We looked among 13 crystals that contain indium for one whose effective electron mass came to 0.27 mₑ, within 0.01 mₑ, calculating one candidate after another with WC in GPAW. The structures used here had first been relaxed with PBE. Earlier calculations had already given the minimum direct gap of each candidate, as listed below.

\begin{tabular}{lrr}
\hline
candidate & structure & minimum direct gap (eV) \\
\hline
AlGaInP3 & P3m1 & 0.92 \\
AlGa3In2N6 & Cm & 0.96 \\
Sc2GaInCd2O8 & C2/m & 1.79 \\
Al2InSbAs2 & Cm & 0.51 \\
Ga3In2P5 & Imm2 & 0.81 \\
In2GeSnO7 & Cm & 1.43 \\
ScInO3 & R32 & 2.92 \\
Ga4InP5 & Imm2 & 1.12 \\
Ga2InAsP2 & I-4m2 & 0.45 \\
HfIn2GeO7 & Cm & 2.28 \\
In2SiGeO7 & Cm & 2.10 \\
YAl2InN4 & Cm & 1.73 \\
Al2GaInS6 & R3 & 1.48 \\
\hline
\end{tabular}

This rule held for crystals that contain indium in earlier results: those with a larger minimum direct gap mostly had a larger effective electron mass. It shaped the order of the search. The first candidate was YAl2InN4, with an effective electron mass of 0.20 mₑ. The value was too low, pointing to a larger minimum direct gap. The next candidate, HfIn2GeO7 with 2.28 eV, gave 0.35 mₑ. A linear estimate from the last two results pointed to a minimum direct gap of roughly 1.99 eV. The closest candidate left was In2SiGeO7 (2.10 eV), which gave 0.27 mₑ. This was the crystal in question, since its value lay within the tolerance of the target.